## Locating, among crystals that contain chlorine, a crystal of given band gap

The question here is which of 10 crystals that contain chlorine has a band gap of 4.138 eV, to within 0.070 eV. I calculated the band gap of the candidates one after another with HSE06, using VASP. The crystal structures were relaxed beforehand with PBEsol.

The candidates and their known mean atomic masses are shown in the table below.

```json
[
  {"candidate": "Cs2ScTlCl6 (Fm-3m)", "mean atomic mass (u)": 73},
  {"candidate": "CsTiTlCl6 (P3m1)", "mean atomic mass (u)": 66},
  {"candidate": "Zn2NCl (Pna2_1)", "mean atomic mass (u)": 45},
  {"candidate": "Cs2GeCl6 (Fm-3m)", "mean atomic mass (u)": 61},
  {"candidate": "Tl2BrCl (R-3m)", "mean atomic mass (u)": 131},
  {"candidate": "Cs2AgBiCl6 (Fm-3m)", "mean atomic mass (u)": 80},
  {"candidate": "PbSbClO2 (Cmcm)", "mean atomic mass (u)": 79},
  {"candidate": "CsSnBrCl2 (P4/mmm)", "mean atomic mass (u)": 80},
  {"candidate": "Na2ScH4ClO4 (P4/nmm)", "mean atomic mass (u)": 16},
  {"candidate": "Li5PS4Cl2 (Amm2)", "mean atomic mass (u)": 22}
]
```

Within crystals that contain chlorine, earlier calculations show that the band gap mostly moves against the mean atomic mass, such that a higher mean atomic mass means a smaller band gap. The search followed this trend.

1. I began with PbSbClO2 and found a band gap of 2.772 eV.
2. That is too low. Moving to a lower mean atomic mass, I calculated Zn2NCl, whose mean atomic mass is 45 u, and found 3.511 eV.
3. A straight line through the last two results puts the target at a mean atomic mass of about 16 u. Of the remaining candidates, Na2ScH4ClO4 comes closest, at 16 u, and it gave 6.301 eV.
4. The result lies above the target, which calls for a higher mean atomic mass. I took Li5PS4Cl2, at 22 u, and its calculation gave 3.838 eV.

The search did not yield a crystal with the target value of 4.138 eV. From the trend in my results and the rule I followed, the mean atomic mass of such a crystal should lie between 16 u and 22 u, but no candidate that I have not yet computed falls there. The closest was Li5PS4Cl2, with 3.838 eV.